The question was at which biaxial strain in the (001) plane the volume per atom of Cd2SeSO8 (Amm2) came to 13.739 Å³, within 0.020 Å³. This was answered by CHGNet 0.3.0+D3(BJ) calculations in the chgnet package. Only the settings -1.6, -0.8, 0 and +0.8 % were available for runs.

The first run, at +0.8 %, gave 13.835 Å³.

Since the value was too high and stretching a crystal usually gives it more volume, the setting was moved to 0 %. That run gave 13.769 Å³.

Right direction, too short a step. Continued to -1.6 %: 13.620 Å³.

The target lay between the results at -1.6 % and 0 %, so the next run was at -0.8 %, between them. It gave 13.691 Å³.

No setting met the target of 13.739 Å³. The neighbouring settings -0.8 % and 0 % bracketed it, but neither result was within the tolerance. The closest was 0 %, with 13.769 Å³. A straight line between the two results reached the target at about -0.31 %.